Screening crystals that contain tantalum for a target density of states near the Fermi level

This study searches among 12 crystals that contain tantalum for one with a density of states near the Fermi level of 0.726 states/eV per atom, to within 0.010 states/eV per atom, calculating candidates one by one with MS-PBEl in VASP 6.6.1. Earlier calculations provide the volume per atom for every candidate. These values are collected in the following table.

```json
[
  {"candidate": "TaMo5", "structure": "P4/mmm", "volume per atom (Å³)": 15.90},
  {"candidate": "TaC", "structure": "rock salt", "volume per atom (Å³)": 11.07},
  {"candidate": "Ta6CN2", "structure": "P-31m", "volume per atom (Å³)": 13.38},
  {"candidate": "Ta2VCN2", "structure": "Pm", "volume per atom (Å³)": 10.91},
  {"candidate": "TiTaSi2C4", "structure": "P3m1", "volume per atom (Å³)": 12.13},
  {"candidate": "TaW", "structure": "Cmmm", "volume per atom (Å³)": 16.57},
  {"candidate": "TaNi2Si2", "structure": "I4/mmm", "volume per atom (Å³)": 12.65},
  {"candidate": "Ta2RuCN2", "structure": "Pm", "volume per atom (Å³)": 11.44},
  {"candidate": "TiTaAl4", "structure": "Amm2", "volume per atom (Å³)": 15.95},
  {"candidate": "TiTaAl6", "structure": "P4/mmm", "volume per atom (Å³)": 15.88},
  {"candidate": "Ta2WCN2", "structure": "Pm", "volume per atom (Å³)": 11.32},
  {"candidate": "TaAl6Cu", "structure": "P4/mmm", "volume per atom (Å³)": 15.47}
]
```

Earlier results for crystals that contain tantalum show that those with a larger volume per atom mostly have a higher density of states near the Fermi level. This trend guides the choice of the next candidate.

1. The first calculation, for Ta2RuCN2, yields a density of states near the Fermi level of 0.480 states/eV per atom.
2. As the result falls short of the target, we turn to a crystal with a larger volume per atom, namely TaAl6Cu (15.47 Å³), which yields 0.531 states/eV per atom.
3. To raise the value toward the target, we move to a larger volume per atom with TaW, whose volume per atom is 16.57 Å³. Its result is 0.722 states/eV per atom.

That value is close enough to the target of 0.726 states/eV per atom, so this crystal is the one sought.